## Setting the Fermi velocity of Sc (R-3m) by adjusting the biaxial strain in the (0001) plane

Using r2SCAN as run in VASP 6.6.1, calculations are performed for Sc (R-3m) at several values of the biaxial strain in the (0001) plane until its Fermi velocity lies within 0.010 ×10⁵ m/s of 2.188 ×10⁵ m/s. The crystal structures used here had been relaxed beforehand with PBEsol. For this question, the available settings are -1, 0, +1 and +2 %. Runs at any setting in between cannot be made.

At 0 %, the first run gives a value of 2.213 ×10⁵ m/s. The result so far is too high, but with only one point the direction of change is not yet known. A second run at −1 % gives 2.156 ×10⁵ m/s. The search ends without a setting that meets the target of 2.188 ×10⁵ m/s. It lies between the results of −1 % and 0 %, two neighbouring settings, and neither is close enough. The nearer one is 0 %, which gives 2.213 ×10⁵ m/s. Joining the two results by a straight line, one would expect to reach the target at about −0.4 %.